**A search among crystals of four elements for a chosen bulk modulus**

Among 14 crystals of four elements, which one has a bulk modulus of 197 GPa to within 9 GPa? We calculate the bulk modulus with PET-OMat-S in UPET, taking one candidate at a time. For each candidate, the volume per atom is already known from earlier calculations, and we list it below.

```
candidate            volume per atom (Å³)
Pd4Ir2SiGe2 (Pm)                    15.19
CoNi2RhRu (Cm)                      12.07
Al2BSbAs2 (P3m1)                    22.42
ZrTaSiGe (Pmn2_1)                   17.80
PtIrWMo (Pmm2)                      15.24
YScAl2N4 (R3m)                      10.75
Ti3Nb3SiGe2 (P-62m)                 16.40
La2MnSnO6 (C2/m)                    13.95
PrMnSO2 (P4/mmm)                    15.14
HfWCN (R3m)                         11.21
Al6Sb2As3P (Pm)                     25.17
Ti3CoSi3Ge (Pm)                     14.50
Mn2Al6Cu3Re (C2/m)                  13.56
Mg4ZnCdO6 (P-3m1)                   10.39
```

Earlier results for crystals of four elements show that those with a larger volume per atom mostly have a lower bulk modulus. We use this to guide the choice among the candidates.

Starting with Al2BSbAs2, we obtain a bulk modulus of 66 GPa. Too low. Following the rule of thumb, we move to a smaller volume per atom and calculate Ti3CoSi3Ge (14.50 Å³), which gives 140 GPa. The result lies below the target, and we therefore turn to a crystal with a smaller volume per atom: HfWCN, whose volume per atom is 11.21 Å³. It gives 293 GPa. If the value changed linearly with the volume per atom, the target would lie at about 13.27 Å³. Of the candidates still open, Mn2Al6Cu3Re (13.56 Å³) is the closest, and it gives 134 GPa. The linear estimate from the last two results is a volume per atom of about 12.63 Å³. Among the remaining crystals, CoNi2RhRu, with 12.07 Å³, is nearest, and its value is 198 GPa. This value lies within the tolerance of the target, so this crystal is the one we were looking for.